Here the task was to find, among 10 crystals of space group Imm2 that contain carbon, a crystal with a density of 10.968 g/cm³ (tolerance 0.100 g/cm³). We worked through them one by one with PBEsol calculations in VASP. The mean atomic mass of every candidate was already known and was listed as follows.

| candidate | mean atomic mass (u) |
|---|---|
| Nb4CN3 | 53.2 |
| LiAgB2C2 | 26.7 |
| Ti2Mo2CN3 | 42.7 |
| LiAuB2C2 | 41.6 |
| LiCuB2C2 | 19.4 |
| Ge5C | 62.5 |
| TaNbC2 | 74.5 |
| GeSn2C7 | 39.4 |
| Nb5V2C3N4 | 47.0 |
| Zr2NbCN2 | 52.6 |

The choice was guided by earlier results for crystals of space group Imm2 that contain carbon, where those with a higher mean atomic mass mostly also had a higher density. We picked GeSn2C7 to start with, and it came out at 5.776 g/cm³. That was too low, so the next crystal had a higher mean atomic mass. It was TaNbC2, with 74.5 u, and it gave 10.908 g/cm³. That matched 10.968 g/cm³, which made this the crystal we had been after.